# Mean nearest-neighbour distance of Pb2CBr2O3 (P4/mbm) as a function of pressure

Target: mean nearest-neighbour distance of Pb2CBr2O3 (P4/mbm) equal to 1.9820 Å ± 0.0020 Å, varying the pressure. Method: PET-MAD-S 1.6, run in UPET 0.3.1. The set of permitted settings is restricted to 0, 2.5, 5 and 7.5 GPa.

The first run, at 0 GPa, gives 2.0253 Å.
Present result: too high. Relevant relation: pressure usually brings the atoms closer together. Next setting: 5 GPa. Result at 5 GPa: 1.9935 Å.
A straight line through the two most recent runs puts the target at roughly 6.8 GPa. The next run uses 7.5 GPa, the closest possible setting, and yields 1.9809 Å.
With this result the target of 1.9820 Å is reached within the tolerance, and the search stops.

The table gives every run in order of execution.

| pressure (GPa) | mean nearest-neighbour distance (Å) |
|---|---|
| 0 | 2.0253 |
| 5 | 1.9935 |
| 7.5 | 1.9809 |